The aim is to find the biaxial strain in the (001) plane at which the minimum direct gap of Ba2TiSnO6 (Fm-3m) reaches 3.192 eV, to within 0.009 eV. This is determined from calculations with WC in GPAW 26.7.0. The geometries come from an earlier relaxation with PBEsol. The settings open to calculation are limited to -2.4, -1.2, 0, +1.2 and +2.4 %.

The initial calculation, at 0 %, returns 3.058 eV. The result falls short of the target, and a second point is needed to see which way to go. At -1.2 % the value is 3.172 eV. Still short of the target, though in the right direction. Going further, to -2.4 %, gives 3.216 eV. No setting meets the tolerance. The target of 3.192 eV lies between the results for the neighbouring settings -2.4 % and -1.2 %, but neither is close enough. The nearer is -1.2 %, with 3.172 eV, and a straight line between the two results reaches the target at about -1.7 %.